Solving for pressure at a prescribed lattice parameter c of Al7Pt4Ir (P2/m)

Task: find the pressure at which Al7Pt4Ir (P2/m) has a lattice parameter c of 9.51 Å (tolerance 0.01 Å). Method: PET-OMAD-S, in UPET. Runs can be made only at 0, 4, 8 and 16 GPa.

Run 1 (16 GPa): 9.22 Å. It is known that pressure usually shortens the lattice parameters. With the value too low, the search moves to 8 GPa, which gives 9.34 Å. By a straight line through the last two points, the target lies at about -3.3 GPa. Next run at 0 GPa, the nearest possible setting, gives 9.51 Å. That meets the target of 9.51 Å within the tolerance, so no further run is needed.